# Finding the strain along [100] under uniaxial stress that gives Al2CoCu (P4/mmm) its target uniaxial stress

This memo tracks a search: for Al2CoCu (P4/mmm), what strain along [100] under uniaxial stress brings the uniaxial stress to −0.82 GPa within 0.10 GPa? Each run uses SevenNet-0 in SevenNet 0.13.0. The settings available for runs are -1.5, -0.75, +0.75 and +1.5 %, and only those.

Starting point: +1.5 %, which gives 1.00 GPa. So far the result is too high. We know that more stretching needs more tensile stress, so that points to +0.75 % as the next setting. It gives 0.53 GPa. A linear estimate from the last two points puts the target near −1.40 %, so we run the closest setting, −1.5 %, and get −1.22 GPa. The straight line through the two most recent runs hits the target around −0.99 %. At −0.75 %, the nearest available setting, we get −0.58 GPa. Between −1.5 % and −0.75 % the result crosses −0.82 GPa, but there is no setting in between, and neither end is close enough. We report −0.75 %, which gives −0.58 GPa. A linear estimate places the target near −1.03 %.